## The elastic constant C11 of crystals that contain tantalum and the choice of a crystal

Calculations with PBEsol in GPAW 26.7.0, one candidate at a time, are to find which of 11 crystals that contain tantalum has an elastic constant C11 of 612.98 GPa within 10.00 GPa. For each candidate the formation energy is known from earlier calculations and appears in the following table.

| candidate | formation energy (eV/atom) |
|---|---|
| TaNb2C3 (P-3m1) | −0.66 |
| Hf3TaC4 (Pm-3m) | −0.93 |
| TaNbC (P-3m1) | −0.61 |
| TaVRu2 (P4/mmm) | −0.26 |
| Ta7Ag (Im-3m) | 0.12 |
| TaMoC2 (P-6) | 0.00 |
| TaVC2 (P4/mmm) | −0.53 |
| HfTaC2 (P4/mmm) | −0.85 |
| TaPt (P4/mmm) | −0.65 |
| TaAlRu2 (Heusler) | −0.70 |
| TaCd3 (Cu3Au type) | 0.23 |

The choice is guided by earlier results for crystals that contain tantalum, in which the elastic constant C11 is mostly lower where the formation energy is higher.

For Ta7Ag, the first candidate, the elastic constant C11 comes out as 270.38 GPa.

This result is too low, so a crystal with a lower formation energy is taken next: HfTaC2, with a formation energy of −0.85 eV/atom. It gives 577.76 GPa.

Since the result is too low, Hf3TaC4 is taken next, with its lower formation energy of −0.93 eV/atom. It gives 613.46 GPa.

The crystal sought is thus found, its value meeting the target of 612.98 GPa within the tolerance.